**Finding the pressure that gives CoNi6PtSi8 (Pm) the mean nearest-neighbour distance we want**

For CoNi6PtSi8 (Pm), we look for the pressure that brings the mean nearest-neighbour distance to 2.261 Å, within 0.001 Å. Each run uses PBEsol in the unnamed plane-wave code. The runs are limited to 0, 2.5, 5 and 10 GPa, and nothing in between.

We start at 0 GPa and get 2.276 Å. Right now we are too high. Here the physics helps: pressure usually brings the atoms closer together. That points us to 5 GPa, which gives 2.260 Å. We now hit 2.261 Å within the tolerance, which finishes the search after two runs. Interpolating between our runs, exactly 2.261 Å lies at about 4.69 GPa.